The question is which of 8 films that contain copper has a work function of 5.045 eV, within 0.040 eV. The work function is calculated for one candidate at a time with PBEsol in GPAW.

For each candidate, the table below gives the mean nearest-neighbour distance obtained in previous calculations.

| candidate | crystal structure | film | mean nearest-neighbour distance (Å) |
|---|---|---|---|
| CuAu3Sn4(100) | C2/m | 5.4 Å | 2.658 |
| Ni2Cu3Ag3(111) | – | 9 Å, Cu at the surface | 2.549 |
| Li4AlCu2Ag(11-20) | R-3m | 10.6 Å | 2.515 |
| CuAuBi(100) | P4/nmm | 6.3 Å | 2.679 |
| CuSe2(100) | Pnnm | 12.5 Å | 2.387 |
| Ni2Cu3(001) | Immm | 6.2 Å | 2.443 |
| CuS2(001) | Pa-3 | 5.7 Å | 2.157 |
| Al4Cu(110) | Immm | 9.0 Å | 2.681 |

Earlier results for films that contain copper show that those with a larger mean nearest-neighbour distance mostly have a smaller work function. This guides the choice of the next candidate.

The search begins with CuAu3Sn4(100). Its work function is 4.565 eV. This is too low, so a crystal with a smaller mean nearest-neighbour distance is taken next: Li4AlCu2Ag(11-20), with a mean nearest-neighbour distance of 2.515 Å. It gives 3.380 eV. The result for Li4AlCu2Ag(11-20) moved away from the target, contrary to the rule of thumb, so the mean nearest-neighbour distance alone does not determine the outcome. The search continues. Being below the target, the result points to a crystal with a smaller mean nearest-neighbour distance. For CuS2(001), with 2.157 Å, the calculation gives 5.331 eV. The value lies above the target. Choosing a larger mean nearest-neighbour distance, the next candidate is CuSe2(100) at 2.387 Å, giving 5.026 eV. This crystal is therefore the one sought, and the search ends.